### Locating the biaxial strain in the (001) plane at which Li4AlGa3O8 (P1) attains a given mean nearest-neighbour distance

Using VASP 6.6.1 with PBEsol, we determine the biaxial strain in the (001) plane at which the mean nearest-neighbour distance of Li4AlGa3O8 (P1) comes to 1.847 Å, allowing a tolerance of 0.001 Å. Runs are limited to -2.4, -1.2, 0, +1.2 and +2.4 %, and no intermediate settings are available.

A first calculation is made at 0 % and gives 1.856 Å. So far the value is too high. It is known that stretching a crystal usually moves its atoms apart. The search therefore moves to -1.2 %, which gives 1.851 Å.

A linear estimate from the last two results places the target near -2.2 %. We therefore run at -2.4 %, the closest available setting, and obtain 1.846 Å. This lies within the tolerance, and the search is complete after three runs in total.